The question here is at which biaxial strain in the (0001) plane the mean nearest-neighbour distance of Si5PbC6 (P3m1) reaches 1.9082 Å, within 0.0007 Å. Calculations with PBE in ABINIT answer it. Keep in mind that we can only run the calculations at -3.6, -2.4, -1.2 and 0 %, so the answer has to be one of those settings.

The first run, at 0 %, gives 1.9117 Å. The current result is too high, and stretching a crystal usually moves its atoms apart. Putting those two together, the next setting to try was -2.4 %. It gave 1.9043 Å. Drawing a straight line through the last two results puts the target at roughly -1.1 %. The closest setting I could use is -1.2 %, and it gives 1.9077 Å. That is within the tolerance, so the search stops here.